PbO (single layer): finding the biaxial strain in its plane that gives a target minimum direct gap

We sought the biaxial strain in its plane at which the minimum direct gap of PbO (single layer) reaches 3.584 eV, within 0.007 eV. The minimum direct gap was calculated with HSE06@PBE in GPAW. The crystal structures had been relaxed beforehand with PBEsol. Only 0, +0.5, +1 and +1.5 % are available as settings for the runs.

The first run, at 0 %, gives 3.672 eV.

An extreme setting was tried first. It gave a value that was too high, which left settings on one side only. The second run, with +0.5 %, gave 3.627 eV.

From a straight line through the last two results, the target lies at about +0.98 %. At +1 %, the closest setting, the value is 3.586 eV.

This meets the target within the tolerance. The search required three runs.